### Target density in crystals that contain cobalt

The task is to identify which of 13 crystals that contain cobalt has a density within 0.080 g/cm³ of 8.812 g/cm³, calculating the density with MEAM in LAMMPS 22 Jul 2025 for one candidate at a time.

The mean atomic mass of each candidate is known in advance:

| candidate | structure | mean atomic mass (u) |
|---|---|---|
| FeCo | R-3m | 57.4 |
| Fe2CoNi2 | R-3m | 57.6 |
| Co2Cu | I4/mmm | 60.5 |
| Co3Ni | Cu3Au type | 58.9 |
| MnFe3CoNi3 | P-4m2 | 57.2 |
| Co5Pd3 | Pm | 76.7 |
| Mn3Co3Ni4 | P4mm | 57.6 |
| Co5Pd3 | P-6m2 | 76.7 |
| FeCoNi6 | Fm-3m | 58.4 |
| FeCo2Ni | P4/mmm | 58.1 |
| Al3Co | P-6m2 | 35.0 |
| MnFe2Co2 | Fmmm | 56.9 |
| Co2Cu | I4/mcm | 60.5 |

Earlier results show a trend for crystals that contain cobalt. Those whose mean atomic mass is higher mostly have a higher density, and this guides the selection. We start with Co5Pd3 (Pm): 10.115 g/cm³. To bring the value down, Co2Cu (I4/mmm) is chosen for its lower mean atomic mass of 60.5 u. It yields 8.784 g/cm³. This crystal fits the requirement within the tolerance, which completes the search after two runs.